The question here is at which biaxial strain in the (001) plane the density of MnFe3B4 (Pm) reaches 6.75 g/cm³, within 0.01 g/cm³, and we answer it with PET-OMat-S calculations in UPET 0.3.1. Because runs can only be done at -2, -1, 0, +1 and +2 %, the question has to be settled at one of these settings.

At 0 %, the first calculation yields 6.82 g/cm³. Our current value is too high. Physics points the way here: stretching a crystal usually lowers its density. Following that, we moved to +2 % and obtained 6.67 g/cm³. A linear estimate based on the last two runs suggests about +0.9 %, so the next run is at +1 %, which comes out at 6.75 g/cm³. This lies within the tolerance of the target, so the search ends here, after three runs.

Below, each run mentioned in the text appears once, in the same order as it was made.

| strain (%) | density (g/cm³) |
|---|---|
| 0 | 6.82 |
| 2 | 6.67 |
| 1 | 6.75 |